# Ge (P6_3/mmc): search over share of Ge replaced by C for a target band gap

Target for Ge (P6_3/mmc): a band gap of 3.550 eV, within 0.200 eV. I change the share of Ge replaced by C and calculate each setting with r2SCAN in GPAW 26.7.0. I can only run the calculations at 25, 62.5, 87.5 and 100 %.

I started at 62.5 % and got 1.109 eV. Too low. With a single point I cannot tell the direction, so I tried 25 % as well and got 0.000 eV. Wrong direction. Next is 87.5 %, on the other side, which gives 1.733 eV. Right direction, not far enough. Next is 100 %, further on, which gives 3.566 eV. This is within tolerance, so the search ends after four runs. Between the runs, an interpolation puts exactly 3.550 eV at about 99.9 %.